What biaxial strain in the (001) plane brings the density of CdO (rock salt) to 8.241 g/cm³, within 0.010 g/cm³? This was settled by calculations with r2SCAN, using GPAW. Runs can only be carried out at the following settings: -0.8, 0, +0.8 and +1.6 %.

A value of 8.183 g/cm³ was obtained from the first run, at 0 %. It is known that stretching a crystal usually lowers its density. With the current value too low, the search was therefore moved to −0.8 %, where 8.246 g/cm³ was found.

This agrees with the target of 8.241 g/cm³ within the tolerance. In total, two runs were made. An interpolation between the runs places exactly 8.241 g/cm³ at about −0.737 %.